## Adjustment of the surface energy of TaNbP2 (Pc) by variation of the thickness of a film with (010) faces

This page records a search for the thickness of a film with (010) faces that gives TaNbP2 (Pc) a surface energy of 2.320 J/m², within 0.001 J/m². All runs were made with r2SCAN in the unnamed plane-wave code. No settings other than 4.7, 9.4, 14.1 and 18.7 Å are accessible for the runs.

The first run is made at 14.1 Å, and 2.323 J/m² is obtained. The value is too high. Since the direction is not yet known, 9.4 Å is tried next, and 2.320 J/m² is obtained. The result lies close enough to the target, and no further runs are needed. In total, two runs were made.